Using PBEsol in Quantum ESPRESSO, I look for the biaxial strain in the (001) plane at which the minimum direct gap of Si5GeN8 (Pm) equals 3.970 eV, within 0.020 eV. Runs are available at -1.5, 0, +1.5 and +3 % and at no other setting.

At 0 %, the first result is 4.152 eV.

Too high, but from one point I do not know which way to move. A second run at +3 % gives 3.753 eV.

I fit a straight line to the last two runs and read off about +1.4 %. The run at +1.5 %, the nearest available setting, gives 3.981 eV.

The result lies within the tolerance, so I am done after three runs.

The table below lists all the runs I have just described, in the order in which I made them.

```
strain (%)  minimum direct gap (eV)
0                             4.152
3                             3.753
1.5                           3.981
```